This search looks for a crystal with a formation energy of 0.35 eV/atom, within 0.04 eV/atom, among 10 crystals of space group P222. Each candidate in turn gets a PBEsol calculation in VASP.

The table below lists the known mean atomic mass for every candidate.

| candidate | mean atomic mass (u) |
|---|---|
| Mg5Cd3Te8 | 92 |
| AlInAu2Sb4 | 128 |
| CsYCdN2 | 72 |
| AlInB2Sb4 | 81 |
| In4Sb2AsP | 101 |
| CsRbY2Cd2N4 | 68 |
| GaInCdSe4 | 88 |
| SiGeSnPb5 | 157 |
| Mg5Cd3S8 | 45 |
| AlGa2InSb4 | 96 |

For crystals of space group P222, earlier results indicate that the mean atomic mass and the formation energy mostly rise together. The search therefore picks candidates by their mean atomic mass. For the first candidate, CsYCdN2, the calculation yields a formation energy of -0.31 eV/atom. The result lies below the target. We move to a higher mean atomic mass and take In4Sb2AsP (101 u), which yields -0.09 eV/atom. Since the value is too low, the next choice is AlInAu2Sb4, with a higher mean atomic mass of 128 u. The calculation returns 0.04 eV/atom. To bring the result up toward the target, we choose a higher mean atomic mass: SiGeSnPb5 with 157 u, giving 0.34 eV/atom. With this result, the crystal matches the target, and the search finishes.